## Finding the biaxial strain in the (100) plane that gives Ba2LaRuO6 (P-1) the wanted density

The question was which biaxial strain in the (100) plane brings the density of Ba2LaRuO6 (P-1) to 6.650 g/cm³, give or take 0.004 g/cm³. I answered it with PBEsol runs in VASP. Keep in mind that the settings are limited to -0.5, 0, +0.5 and +1 %.

At 0 %, the result was 6.624 g/cm³.

So far the value is too low. Since stretching a crystal usually lowers its density, the next setting should be -0.5 %. It gives 6.652 g/cm³.

This lies within the tolerance of the target. The search took two runs.